### Picking a crystal with a set volume per atom from crystals that contain copper

Calculations with PBEsol, run in CP2K, are made one candidate at a time to find which of 12 crystals that contain copper reaches a volume per atom of 14.2 Å³, within 0.4 Å³. The table below lists the mean atomic mass of each candidate, which is already known.

```
candidate    structure  mean atomic mass (u)
InCuO2            R-3m                  52.6
Cu3Pd       Cu3Au type                  74.3
LaCuTe2           R-3m                 114.4
La2CuAgAs4       P-4m2                  93.6
LiCu2Si        Heusler                  40.5
ZnCu2Pd        Heusler                  74.7
La2CuAgGe4       P-4m2                  92.5
AlCuPd2         I4/mmm                  75.8
CuPN2            I-42d                  30.6
Ti2Cu3Ag          P3m1                  65.7
CuPt              R-3m                 129.3
LaZr2CuO6       P4/mmm                  48.1
```

Earlier results indicate that, for crystals that contain copper, the volume per atom is mostly larger where the mean atomic mass is higher. The choice of candidates follows this pattern. Calculating LiCu2Si first gives a volume per atom of 11.6 Å³. The result lies below the target. The next candidate therefore has a higher mean atomic mass: InCuO2, at 52.6 u, which gives 13.9 Å³. The result is close enough to 14.2 Å³, so this crystal is the one the search was looking for.